### Which of the films that contain bromine has the wanted ionisation energy?

We looked for a crystal among 14 films that contain bromine whose ionisation energy is 5.123 eV, with a tolerance of 0.090 eV. Each candidate was calculated in turn with PBE in VASP 6.6.1. Earlier calculations give us the band gap of each candidate, listed in the following table.

```
candidate        crystal structure                    film  band gap (eV)
RbMnBr3(10-10)            P6_3/mmc                   6.6 Å           1.32
ZnHgBiBr(11-20)               P3m1                   9.4 Å           0.49
NaBr(110)                rock salt                   4.3 Å           3.90
CsTlBrCl(110)                 P4mm                  13.7 Å           3.33
Cd2AsBr(11-20)                P3m1                   6.7 Å           1.11
Rb2SnBr6(111)                Fm-3m                  12.7 Å           1.52
CuAgBr2(11-20)                 R3m                   8.4 Å           1.00
CsPbBr3(010)                  Pnma                   4.7 Å           3.75
Rb2BrCl(110)                P4/mmm                  14.5 Å           3.87
La2Br3Cl3(0001)                  –  9 Å, Br at the surface           3.12
CsAuBr3(100)                I4/mmm                  15.9 Å           1.13
ZnCdBrN(11-20)                 R3m                   3.5 Å           0.35
Mg3Br4F2(100)               I4/mmm                   7.8 Å           3.87
K2PtBr6(111)                 Fm-3m                  12.2 Å           1.36
```

For films that contain bromine, a larger band gap usually goes along with a higher ionisation energy, based on earlier results. This helped us choose the next candidate. For CsAuBr3(100), our first candidate, we get an ionisation energy of 6.249 eV. This is too high, so next we tried a crystal with a smaller band gap: ZnCdBrN(11-20), whose band gap is 0.35 eV. It gives 4.508 eV. A linear estimate based on the last two results gives a band gap of about 0.63 eV. Of the remaining crystals, ZnHgBiBr(11-20) is closest at 0.49 eV, and its result is 4.650 eV. That falls short of the target. Moving to a larger band gap, we tried Cd2AsBr(11-20) at 1.11 eV, which gives 5.275 eV. Following a straight line through the last two points, the target should be at a band gap of roughly 0.96 eV. CuAgBr2(11-20) (1.00 eV) is the closest remaining candidate, and it gives 5.212 eV. So this is the crystal we were looking for.